**Finding the pressure that gives Si5GeC4 (P3m1) a set lattice parameter a**

At which pressure does the lattice parameter a of Si5GeC4 (P3m1) come to 3.0570 Å? We accept results within 0.0020 Å. The calculations use MACE-MPA-0 in MACE 0.3.16. Only the following settings are possible for the runs: 0, 8, 12 and 16 GPa.

At 0 GPa, the first run gives 3.0790 Å.
It is known that pressure usually shortens the lattice parameters. The current value is too high, so the next setting was 8 GPa. This run gave 3.0754 Å.
The result moved toward the target but fell short. We take a further step, to 12 GPa, and get 3.0578 Å.
This is within the tolerance of the target, so the search ends.